Target: a density of 4.48 g/cm³ for CsCl (CsCl type), to within 0.02 g/cm³. Variable: share of Cl replaced by Br. Calculations: PET-OMAD-S, UPET. Calculations are available only at 0, 33.3, 66.7 and 100 %.

Run 1: 0 %, result 4.17 g/cm³. Run 1 was placed at a boundary setting and returned a value below the target. All remaining candidates lie on one side of it. The next run, at 33.3 %, returned 4.33 g/cm³. By a linear estimate from the two latest runs, the target lies at about 65 %. The run is made at 66.7 %, the nearest possible setting, and gives 4.49 g/cm³. This is within the tolerance of the target, and the search ends.